Using LDA in GPAW, we calculate the electron affinity of 10 films with (110) faces one by one until one comes within 0.08 eV of 4.16 eV.

For each candidate, the band gap is already known from earlier calculations:

```
candidate     crystal structure                    film  band gap (eV)
BP(110)                       –   8 Å, P at the surface           0.38
SrO(110)              rock salt                   9.0 Å           1.69
ZrHfO4(110)              I4_1/a                   3.5 Å           3.59
MgO(110)            zinc blende                   8.0 Å           2.86
AgInTe2(110)              I-42d                   6.7 Å           0.67
GaSb(110)           zinc blende                  12.8 Å           0.43
InSb(110)           zinc blende                   9.1 Å           0.68
Si2N2O(110)                   –  14 Å, N at the surface           3.73
GaAs(110)                  Pa-3                   9.7 Å           0.34
Ga2AsP(110)                   –  8 Å, As at the surface           0.91
```

To choose among the candidates, we lean on earlier results for films with (110) faces. In those, a larger band gap mostly came with a smaller electron affinity.

1. The first candidate is Si2N2O(110), and its electron affinity comes out as 3.23 eV.
2. Too low, so the next candidate should have a smaller band gap. We take MgO(110) (2.86 eV) and get 2.90 eV.
3. The result for MgO(110) moved away from the target, against the rule of thumb, so the band gap is not all that counts here. We carry on with the search. Since that falls short, we go for a smaller band gap. SrO(110), with a band gap of 1.69 eV, gives 1.67 eV.
4. The result for SrO(110) went the wrong way, so the band gap alone does not decide it. We continue with the search. Since that falls short, we go for a smaller band gap. GaAs(110), with a band gap of 0.34 eV, gives 4.55 eV.
5. From the last two results, a straight line suggests a band gap of about 0.52 eV. Among the remaining crystals, GaSb(110) with 0.43 eV is closest. It gives 4.11 eV.

This is close enough to the target of 4.16 eV, so the search ends with this crystal after five runs.